What share of O replaced by N gives AlGaO3 (Cm) the lattice parameter c we want?

We want the share of O replaced by N at which AlGaO3 (Cm) has a lattice parameter c of 5.8011 Å, to within 0.0010 Å, and we find it with PBE calculations in VASP 6.6.1. The choice is limited to the settings that can actually be calculated, namely 0, 5.56, 8.33 and 16.67 %.

A first calculation at 5.56 % yields 5.7826 Å. Since the result falls short and one run says nothing about the direction, we try 8.33 %, which gives 5.7881 Å. Drawing a straight line through the last two results puts the target near 14.9 %. We take 16.67 %, the closest setting on offer, and get 5.8005 Å. This is close enough to the target of 5.8011 Å, and the search stops.